Which of the crystals of space group I4/mmm meets a target Young's modulus

Here we search 12 crystals of space group I4/mmm for a Young's modulus of 55 GPa, to within 10 GPa. Each candidate is calculated in turn with PET-OMat-S, using UPET 0.3.1. Each candidate's mean nearest-neighbour distance is available from earlier work, summarised here:

```
candidate,mean nearest-neighbour distance (Å)
TiNb2CN2,2.14
GdHf2Ge2,2.76
TaGa3,2.70
Hf2Pd,2.89
Al2CoNi,2.47
SnPb2SeS2,2.98
Zr4CN3,2.30
TiGa5Cu2,2.68
Nb2Cr2C3,2.07
Ni3Ru2Si10,2.38
HfTi6N7,2.11
GaIn2N3,2.20
```

The choice is guided by a trend seen earlier for crystals of space group I4/mmm: those with a larger mean nearest-neighbour distance tend to have a lower Young's modulus. The first candidate is Nb2Cr2C3, with a Young's modulus of 288 GPa. Above target. Next is TiGa5Cu2, chosen for its larger mean nearest-neighbour distance (2.68 Å), and it gives 89 GPa. Using a linear estimate, a mean nearest-neighbour distance of about 2.78 Å should hit the target. The best match left is GdHf2Ge2, with 2.76 Å, and its result is 94 GPa. Contrary to the rule of thumb, GdHf2Ge2 moved the result away from the target. Other factors besides mean nearest-neighbour distance are at work, so the search continues. With the value above the target, a candidate with a larger mean nearest-neighbour distance is needed, and Hf2Pd (2.89 Å) gives 117 GPa. Against the rule of thumb, Hf2Pd took the result further from the target. Clearly mean nearest-neighbour distance is not the whole story, and we continue. Since that is too high, we pick SnPb2SeS2, whose mean nearest-neighbour distance is larger at 2.98 Å. Its result is 60 GPa. This is the crystal we were looking for, found after five runs.